Choosing the strain along [0001] under uniaxial stress for a set density in Hf4TiC2N3 (R3m)

The task is to find the strain along [0001] under uniaxial stress at which Hf4TiC2N3 (R3m) has a density of 12.06 g/cm³, within 0.01 g/cm³. The calculations use PBEsol in the unnamed plane-wave code. The available settings are limited to -1.5, -0.75, 0, +0.75 and +1.5 %.

A first calculation at 0 % yields 12.11 g/cm³. So far the value is too high. It is known that stretching a crystal usually lowers its density. This points to +0.75 % as the next setting. The result is 12.06 g/cm³. This matches the target of 12.06 g/cm³ within the tolerance. The search stops here.